At which shear strain between [001] and [010] does the band gap of Si3Sn2 (C2/m) come to 0.322 eV, within 0.005 eV? The following runs with r2SCAN in VASP 6.6.1 settle this. Runs are limited to 0, +1.2, +2.4 and +3.6 %, and no other setting can be chosen.

The first run, at 0 %, gives 0.425 eV. The first run used the setting at one end of the available range, and its result was too high. That leaves only the settings on one side, so the workflow moves on to +1.2 %, which gives 0.412 eV. Still short of the target after a step in the right direction, we go on to +3.6 %. The result is 0.322 eV. That is close enough to 0.322 eV to fall within the tolerance, and the search stops after three runs.